Determination of the biaxial strain in the (001) plane at which Nb (bcc) attains a target Fermi velocity

The aim was to find the biaxial strain in the (001) plane for which the Fermi velocity of Nb (bcc) equals 5.672 ×10⁵ m/s to within 0.004 ×10⁵ m/s. To this end, optB86b-vdW calculations were run with VASP. Structural relaxation had been performed with PBEsol before the calculations reported here. Runs are available at -1.5, -0.75, 0, +0.75 and +1.5 % only.

Initially, 0 % was used, and 5.654 ×10⁵ m/s was obtained. The first value lies below the target. To establish which way to proceed, a second run was carried out at +1.5 %. The result was 5.506 ×10⁵ m/s.

The value moved away from the target with the last step. A run at -0.75 %, on the opposite side, gave 5.674 ×10⁵ m/s. The tolerance is met, and the search is concluded with three runs in total.